We seek the biaxial strain in the (0001) plane at which GaAl3N4 (P3m1) attains a minimum direct gap of 2.821 eV to within 0.020 eV, determining it through PW91 calculations in SIESTA. It should be kept in mind that the available settings are limited to -1.5, 0, +1.5 and +3 %.

The search begins at 0 %, where the result is 3.235 eV.

This value is too high, and since a single run cannot show which direction to take, a second run is made at +1.5 %, giving 3.101 eV.

Moving in the right direction without yet reaching the target, the search proceeds to +3 %, where the result is 2.818 eV.

This value is within the tolerance of the target, so no further runs were needed, and the search was complete after three runs.